The aim is to find, among 9 crystals of space group I4/mmm, a crystal whose longitudinal speed of sound is 6.7 km/s within 0.2 km/s. Each candidate is calculated in turn with PET-OMAD-S in UPET. Previous calculations give the mean nearest-neighbour distance of all candidates. They are shown in the following table.

```
candidate	mean nearest-neighbour distance (Å)
Ta2NbC3	2.2032
Ti2VCN2	2.0588
ZnPb3Se2S2	2.7442
Ca	3.8528
Pb3SeS2	2.9457
YRu2Si2	2.5138
Ti2MoCN2	2.1064
Al4Cu	2.6758
Sc2GaC2	2.0360
```

We rely on a trend found in earlier results for crystals of space group I4/mmm. A larger mean nearest-neighbour distance there mostly comes with a lower longitudinal speed of sound. This trend informs which candidate to try.

The search starts with YRu2Si2, which gives 5.9 km/s. The value lies below the target. The next choice is Ta2NbC3, with a smaller mean nearest-neighbour distance of 2.2032 Å. It gives 6.4 km/s. Too low a result calls for a smaller mean nearest-neighbour distance. The candidate Ti2MoCN2, at 2.1064 Å, gives 8.4 km/s. The search ended without a match after three runs. Based on the results so far and the search rule, the sought crystal should have a mean nearest-neighbour distance between 2.1064 Å and 2.2032 Å. None of the untried candidates falls in this range. The closest result was that of Ta2NbC3, with 6.4 km/s.